For Al2BAsN4 (Cm), the pressure giving a mean nearest-neighbour distance of 1.7562 Å within 0.0007 Å is located with PET-OMAD-S calculations in UPET. Runs are restricted to 0, 2, 4 and 6 GPa, and no other settings can be used.

At 0 GPa, a value of 1.7612 Å is obtained. It is known that pressure usually brings the atoms closer together. With the current value too high, 2 GPa was therefore chosen next, and 1.7561 Å was obtained. This result lies within the tolerance of the target value, so no further runs were made.